### A target minimum optical phonon frequency among crystals that contain germanium

Among 12 crystals that contain germanium, the aim is to find one with a minimum optical phonon frequency of 185 cm⁻¹, within 5 cm⁻¹. The minimum optical phonon frequency is calculated with PBE in the unnamed plane-wave code, one candidate at a time. Previous calculations have determined the bulk modulus of all candidates. The table gives these results.

```
candidate   structure  bulk modulus (GPa)
Si4GeC5          P3m1                 205
SiGe2SnO8        Pmmm                 205
Y2SiGeO7           Cm                 128
Na2Au2GePb         Cm                  42
MgGeN2            R3m                 128
Ge5C7            P3m1                 100
Ge3C               Cm                  82
Ge2Sn3C          P3m1                  56
Si3Ge2SnC2       P3m1                  92
CdAg2GeSe4      I-42m                  47
SiGeO4           Cmmm                 237
Zr2GeO6            C2                   7
```

The choice among candidates rests on a trend seen earlier for crystals that contain germanium. There, a higher minimum optical phonon frequency mostly accompanies a higher bulk modulus.

1. The search starts with Y2SiGeO7, which gives 89 cm⁻¹.
2. The result is below the target. Moving to a higher bulk modulus leads to SiGeO4, whose bulk modulus is 237 GPa. The calculation gives 183 cm⁻¹.

It meets the target of 185 cm⁻¹ within the tolerance. The search ends after two runs.